Finding the biaxial strain in the (001) plane that gives SiGeO4 (Cmmm) a target band gap

Task: find the biaxial strain in the (001) plane at which the band gap of SiGeO4 (Cmmm) reaches 5.7 eV, within 0.1 eV. Each run calculates the band gap with G0W0@PBE in VASP. Crystal structures come from a prior relaxation with PBEsol. Each run must use one of the following settings: -1, 0, +1 and +2 %.

The first run, at +1 %, gives 5.4 eV. This is too low, and one run does not show which way to go, so a second run is made at +2 %. It gives 5.2 eV.

Since the last step led away from the target, the search turns to 0 %, which gives 5.5 eV. Drawing a straight line through the last two runs puts the target at about −1.3 %. The run at −1 %, nearest to it, gives 5.7 eV. This meets the target 5.7 eV within the tolerance. The search ends here, after four runs.